The goal is the volume per atom that brings the pressure of NbC (rock salt) to 13.7 GPa, within 2.0 GPa. We calculate with revPBE in VASP 6.6.1. For this question, the data set offers runs at 10.648, 10.917, 11.158 and 12.826 Å³ and nowhere else.

A first run at 11.158 Å³ returns 5.2 GPa. Because the value is too low and a smaller volume means a higher pressure, the search chooses 10.648 Å³ next. That run returns 21.5 GPa. A linear estimate from the last two runs puts the target near 10.89 Å³. We run at 10.917 Å³, the closest setting available, and obtain 12.4 GPa. That matches the target of 13.7 GPa within the tolerance, and the search ends after three runs.